Target minimum optical phonon frequency of H3C8NOF2 (P2_1/c): scan over pressure

This search looked for the pressure at which H3C8NOF2 (P2_1/c) had a minimum optical phonon frequency of 53.41 cm⁻¹, within 1.00 cm⁻¹. All runs used r2SCAN+D3(BJ) in the unnamed plane-wave code. Runs were limited to 0, 2, 4 and 6 GPa, and the answer was sought among these settings only.

We started at 0 GPa, which gave 42.58 cm⁻¹.

The first result, obtained at the end of the available range, was too low. Only one direction was left to search, and 4 GPa was tried next. It gave 58.18 cm⁻¹.

A straight line through the last two runs reached the target at about 2.8 GPa. The nearest available setting was 2 GPa, which gave 52.77 cm⁻¹.

The value fell within the tolerance around the target of 53.41 cm⁻¹, which ended the search.